For CdRh2Sn (Heusler), we ask which pressure gives a volume per atom of 15.720 Å³, with a tolerance of 0.030 Å³, and answer it with PBEsol runs in GPAW. Runs can be performed at 0, 2.5, 5 and 7.5 GPa, but not at any intermediate setting.

Our first run is at 0 GPa and gives 16.125 Å³. The value we have is too high, and pressure lowers the volume per atom. This places the next run at 2.5 GPa, which returns 15.905 Å³.

A straight line through the last two runs reaches the target at about 4.6 GPa. The nearest available setting, 5 GPa, gives 15.704 Å³. The result falls within the tolerance, and no further runs are needed.